For Al4SnO8 (C2/m), the aim is to find the biaxial strain in the (001) plane at which the density becomes 4.18 g/cm³, within 0.01 g/cm³. This was done with PBEsol, using the unnamed code. I should say that runs are possible at -1.5, -0.75, 0, +0.75 and +1.5 % and at nothing in between.

Starting at −0.75 %, the result was 4.31 g/cm³. Up to now the value is too high. It is known that stretching a crystal usually lowers its density. Following that, the search moves on to 0 %, where the result is 4.26 g/cm³. The linear estimate from the two latest runs is about +1.20 %. At +1.5 %, the nearest setting available, the result was 4.18 g/cm³. This result is close enough to 4.18 g/cm³, so no further runs are needed. The search took three runs in total.